Which of 12 films that contain cobalt has a density of states near the Fermi level of 0.36 states/eV per atom, within 0.04 states/eV per atom? We calculated the density of states near the Fermi level with PBEsol in the unnamed plane-wave code, one candidate at a time. Earlier calculations provide the mean nearest-neighbour distance for all candidates, as summarised below.

| candidate | crystal structure | film | mean nearest-neighbour distance (Å) |
|---|---|---|---|
| VAlCo2(110) | Heusler | 8.0 Å | 2.357 |
| CoRu(001) | Cmcm | 11.7 Å | 2.390 |
| Ti2Co3Pt15(111) | – | 11 Å, Ti at the surface | 2.681 |
| CoCu2Ru(11-20) | P3m1 | 6.4 Å | 2.422 |
| Fe2Co4Ni(100) | – | 10 Å, Co at the surface | 2.411 |
| CoCuGe2(100) | Pmn2_1 | 5.2 Å | 2.303 |
| AlInCo4Cu2(001) | – | 8 Å, In at the surface | 2.430 |
| Co2NiSi6(11-20) | P-3m1 | 5.6 Å | 2.281 |
| CoNi2RuSi4(010) | – | 12 Å, Ru at the surface | 2.260 |
| Co2CuAuSi4(010) | – | 11 Å, Au at the surface | 2.297 |
| Co2PtIrSi4(010) | – | 12 Å, Ir at the surface | 2.272 |
| Fe3CoNiPd(010) | Amm2 | 5.5 Å | 2.453 |

Earlier results for films that contain cobalt show that those with a larger mean nearest-neighbour distance mostly have a higher density of states near the Fermi level. This trend was used to guide the choice among the candidates. The search started with CoCu2Ru(11-20), whose density of states near the Fermi level comes out as 0.96 states/eV per atom. As the result exceeds the target, we turned to a crystal with a smaller mean nearest-neighbour distance, namely Co2PtIrSi4(010) (2.272 Å), which yields 0.35 states/eV per atom. The result lies within the tolerance, and this crystal is therefore the one sought.